**Tuning In4TeSeS2 (single layer) to a chosen film height by varying the strain along the line at right angles to a shortest lattice vector under uniaxial stress**

For In4TeSeS2 (single layer), we look for the strain along the line at right angles to a shortest lattice vector under uniaxial stress at which the film height comes to 5.617 Å within 0.005 Å. All runs use PBE and are done in GPAW. Runs can be done at -2, -1, 0, +1 and +2 %, but not at any setting in between or beyond.

The search begins at −1 %, with a result of 5.668 Å. We are above the target, and with only one run we cannot say which way to go. Trying 0 % gives 5.644 Å. A straight line through the last two runs reaches the target at about +1.1 %. The nearest available setting is +1 %, which gives 5.620 Å. This result is close enough, so no further runs are needed.

The table below lists every run described above, in the order in which they were made.

```
strain (%)  height (Å)
−1               5.668
0                5.644
1                5.620
```